# Target maximum zone-centre phonon frequency without LO shift search in crystals of space group Fm-3m

Sought here is a crystal among 8 crystals of space group Fm-3m with a maximum zone-centre phonon frequency without LO shift of 968.0 cm⁻¹, within 20.0 cm⁻¹. Values come from PBEsol in VASP 6.6.1, one candidate at a time.

From earlier calculations, each candidate has a known volume per atom:

```
candidate   volume per atom (Å³)
Cs2InAgBr6                32.510
Cs2InAgCl6                27.975
K2LuCuI6                  37.488
Cs2InAgF6                 18.306
Li2TaNbO6                 12.120
KNa2BiF6                  20.656
Mg2Sc6O                   20.303
Ba2SrSeO6                 14.525
```

The choice is guided by earlier results for crystals of space group Fm-3m: where the volume per atom is larger, the maximum zone-centre phonon frequency without LO shift is mostly lower.

First up: Mg2Sc6O, with a maximum zone-centre phonon frequency without LO shift of 382.1 cm⁻¹.

Too low. Turning to a smaller volume per atom, the next candidate is Li2TaNbO6 (12.120 Å³), which gives 977.3 cm⁻¹.

With a result matching 968.0 cm⁻¹, this crystal is the one looked for. It took two runs.